The aim is to find the thickness of a film with (11-20) faces that brings the minimum direct gap of MgZnTe2 (P3m1) to 2.23 eV with a tolerance of 0.04 eV. Calculations are carried out at the PBE level in VASP 6.6.1. No settings other than 4.5, 6.7, 8.9 and 11.2 Å were included in the calculations.

At 6.7 Å, the first run returns 2.33 eV. The value so far is above the target. To establish the direction of change, a second run is made at 11.2 Å, returning 2.05 eV. Since the target falls between the values obtained at 6.7 Å and 11.2 Å, an intermediate setting, 8.9 Å, is chosen next. It gives 2.21 eV. The result agrees with 2.23 eV to within the tolerance, so the search ends here, after three runs in total.